We look for the biaxial strain in the (111) plane that gives BaCaTi2O6 (Fm-3m) a volume per atom of 12.22 Å³, within 0.03 Å³. Each run is a SevenNet-0 calculation in SevenNet 0.13.0. Runs were possible at a fixed set of settings only. These were -1.5, -0.75, 0, +0.75 and +1.5 %.

The first run is at 0 %. It gives 12.47 Å³. The current value is too high. Here the physics helps, since stretching a crystal usually gives it more volume. The next setting is therefore -1.5 %. It gives 12.22 Å³. The value is within the tolerance. No further runs are needed.